### A hunt through crystals of space group P3m1 for a target density

The search is for one of 15 crystals of space group P3m1 with a density of 6.0 g/cm³, give or take 0.1 g/cm³. Each candidate is calculated in turn with revPBE+D3(BJ) in GPAW.

The mean atomic mass of every candidate is already known:

```json
[
  {"candidate": "AlGaBi2", "mean atomic mass (u)": 128.67},
  {"candidate": "GaAlSb2", "mean atomic mass (u)": 85.06},
  {"candidate": "Ga2PN", "mean atomic mass (u)": 46.11},
  {"candidate": "Ga2SbN", "mean atomic mass (u)": 68.80},
  {"candidate": "AlGaBiSb", "mean atomic mass (u)": 106.86},
  {"candidate": "Al2GaAs3", "mean atomic mass (u)": 58.08},
  {"candidate": "Al3InN4", "mean atomic mass (u)": 31.47},
  {"candidate": "Ga4SeS3", "mean atomic mass (u)": 56.76},
  {"candidate": "In4SeS3", "mean atomic mass (u)": 79.30},
  {"candidate": "Al2GaSb3", "mean atomic mass (u)": 81.49},
  {"candidate": "Al4SeS3", "mean atomic mass (u)": 35.38},
  {"candidate": "Al2GaP3", "mean atomic mass (u)": 36.10},
  {"candidate": "Ga2AsN", "mean atomic mass (u)": 57.09},
  {"candidate": "InB3N4", "mean atomic mass (u)": 25.41},
  {"candidate": "Al4Se3S", "mean atomic mass (u)": 47.11}
]
```

The choice is guided by a pattern seen earlier in crystals of space group P3m1. Those whose mean atomic mass is higher mostly have a higher density. Al2GaSb3 goes first, and its density comes out at 4.8 g/cm³. The result is below the target, so we turn to a crystal with a higher mean atomic mass, namely AlGaBi2 (128.67 u), which gives 6.8 g/cm³. Drawing a straight line through the last two points suggests a mean atomic mass of roughly 109.80 u. The nearest remaining candidate is AlGaBiSb (106.86 u), which gives 5.9 g/cm³. This is the crystal we were looking for.